The aim is to find the strain along [1-100] under uniaxial stress at which Ge3N4 (P6_3/m) has a minimum direct gap of 2.38 eV, to within 0.01 eV. Runs are made with LDA in CP2K 2026.2. The crystal structures were relaxed beforehand with PBEsol, a different method from the one used for these values. Possible runs are restricted to the settings -2.25, -1.5, -0.75 and 0 %.

Starting at −0.75 %, the value comes out as 2.33 eV. Too low. One run alone does not tell which way to move, so a second run follows at −2.25 %, giving 2.38 eV. That is close enough to the target 2.38 eV, and the search ends after two runs.